**Selecting one of the crystals that contain tungsten by its elastic constant C11**

The aim was to find, among 16 crystals that contain tungsten, a crystal whose elastic constant C11 is 293.3 GPa to within 20.0 GPa. Each candidate was calculated separately using PET-OMat-S in UPET. The table below gives the formation energy of the candidates, taken from earlier calculations.

| candidate | structure | formation energy (eV/atom) |
|---|---|---|
| VW2N3 | P-6 | -0.522 |
| Ni2CuW | Heusler | 0.107 |
| HfV2WN4 | P3m1 | -0.985 |
| TiCu2AgW | I4mm | 0.223 |
| AlPtW6 | Pm-3 | -0.037 |
| HfVWC2 | R3m | -0.451 |
| Ti3W5 | R32 | 0.043 |
| TiW5N6 | P-31m | -0.510 |
| Ag5W3 | Im-3m | 1.033 |
| RuWN2 | P3m1 | 0.060 |
| TaW3N4 | P-3m1 | -0.478 |
| ZrWB4 | P-6m2 | -0.472 |
| TaW | CsCl type | -0.090 |
| Nb4WCN4 | P3m1 | -0.820 |
| Cr2WN3 | P-6m2 | -0.453 |
| TiAlWMo | F-43m | -0.133 |

Among crystals that contain tungsten, a higher formation energy has generally gone together with a lower elastic constant C11 in earlier results. The selection here is guided accordingly.

The calculation for TaW, the first candidate, gives 336.5 GPa. The value is too high. Moving to a higher formation energy, the next candidate was Ti3W5, with 0.043 eV/atom, and it gave 296.5 GPa. This crystal is accordingly the one that was being looked for, and no further candidates need to be examined.